Volume per atom of GeSnTe2 (R-3m) as a function of biaxial strain in the (0001) plane

For GeSnTe2 (R-3m), we look for the biaxial strain in the (0001) plane at which the volume per atom equals 30.106 Å³ within a tolerance of 0.030 Å³. The answer is found by running PET-OMat-S calculations in UPET at several settings. Because runs are possible only at -0.8, 0, +0.8 and +1.6 %, any setting outside this list lies beyond what the data set can address.

The initial run is made at 0 % and gives 29.866 Å³.

The result up to here was too low. Given that stretching a crystal usually gives it more volume, the appropriate next setting was +1.6 %, and it gave 30.326 Å³.

A linear estimate from the last two runs places the target near +0.83 %, so the next run is made at the nearest available setting, +0.8 %. It yields 30.110 Å³.

That result lies close enough to the target of 30.106 Å³, and no further runs were needed.